# MnFeNi6 (P4/mmm): finding the biaxial strain in the (001) plane that gives the wanted volume per atom

This page records a search for the biaxial strain in the (001) plane that brings the volume per atom of MnFeNi6 (P4/mmm) to 11.18 Å³ (tolerance 0.01 Å³), using PBE in VASP. Runs are possible at -0.75, 0, +0.75 and +1.5 % and at no other settings.

I began with 0 % and got 11.26 Å³. The result so far is too high. Since stretching a crystal usually gives it more volume, I moved to -0.75 %, which gives 11.18 Å³. The target of 11.18 Å³ is met within the tolerance, and the search stops.